Which of 10 crystals of space group F-43m that contain selenium has a minimum optical phonon frequency of 89.38 cm⁻¹, within 1.00 cm⁻¹? The minimum optical phonon frequency is calculated with PET-OMat-S in UPET, one candidate at a time.

Values of mean nearest-neighbour distance for the candidates are known from earlier calculations and are given in the following table.

| candidate | mean nearest-neighbour distance (Å) |
|---|---|
| LiScCo4Se8 | 2.427 |
| Mn4AlCuSe8 | 2.459 |
| LiInCo4Se8 | 2.430 |
| LiAlCo4Se8 | 2.398 |
| InMo4Se8 | 2.515 |
| AlNi4CuSe8 | 2.423 |
| Sc4MnZnSe8 | 2.570 |
| VAl4HgSe8 | 2.561 |
| Ti4AlCuSe8 | 2.430 |
| Al4GaHgSe8 | 2.598 |

Earlier results for crystals of space group F-43m that contain selenium show that those with a larger mean nearest-neighbour distance mostly have a lower minimum optical phonon frequency. This trend, which holds for crystals of space group F-43m that contain selenium, was used to guide the choice. The search begins with LiAlCo4Se8, which gives 98.03 cm⁻¹. The value exceeds the target. A larger mean nearest-neighbour distance is chosen, that of LiInCo4Se8 (2.430 Å), giving 80.39 cm⁻¹. A straight line through the last two results puts the target at a mean nearest-neighbour distance of about 2.414 Å. Of those left, AlNi4CuSe8 comes nearest (2.423 Å) and gives 89.53 cm⁻¹. The crystal sought is therefore this one. No further candidates were examined.